**Finding the strain along [010] under uniaxial stress that gives PdPt3Ge4 (Pm) the wanted volume per atom**

The goal is a volume per atom of 16.460 Å³ for PdPt3Ge4 (Pm), within 0.010 Å³. We vary the strain along [010] under uniaxial stress and calculate each setting with r2SCAN in GPAW 26.7.0. We pick the answer from -2, -1, 0, +1 and +2 %, because those are the only settings we can run.

At -2 %, the first calculation yields 16.261 Å³. The current value is too low. Physics tells us that stretching a crystal usually gives it more volume. On that basis we pick 0 % next and get 16.360 Å³. From the last two runs, a linear estimate gives about +2.0 %. The nearest setting we can use is +2 %, and it gives 16.456 Å³. The result falls within the tolerance, and we stop after three runs.